Finding the biaxial strain in the (001) plane at which Cs2AlGaS4 (C2) reaches a target band gap

Here the biaxial strain in the (001) plane is varied until the band gap of Cs2AlGaS4 (C2) comes to 3.80 eV, allowing 0.01 eV either way. Each run is an r2SCAN calculation in VASP. Of all the settings one might want, only -2.4, -1.2, 0, +1.2 and +2.4 % can actually be computed.

I started at -1.2 %, which gives 3.83 eV.

That is too high, and from one run alone it is not clear which way to go, so a second run is made at 0 %. It gives 3.80 eV. That falls within the tolerance around the target, which ends the search.